Finding the pressure that gives HfPbSO2 (P4/mmm) the wanted minimum direct gap

Problem: at which pressure does the minimum direct gap of HfPbSO2 (P4/mmm) reach 1.29 eV, to within 0.01 eV? We answer this with PBEsol calculations in VASP 6.6.1. Keep in mind that calculations are available only at 0, 2.5, 5, 7.5 and 10 GPa, so the answer has to be one of these settings.

We start at 10 GPa and obtain 1.20 eV.

A value that is too low at an extreme setting leaves only one direction open. Accordingly, 5 GPa was examined next, and it gave 1.29 eV.

This meets the target of 1.29 eV within the tolerance, so no further runs are needed.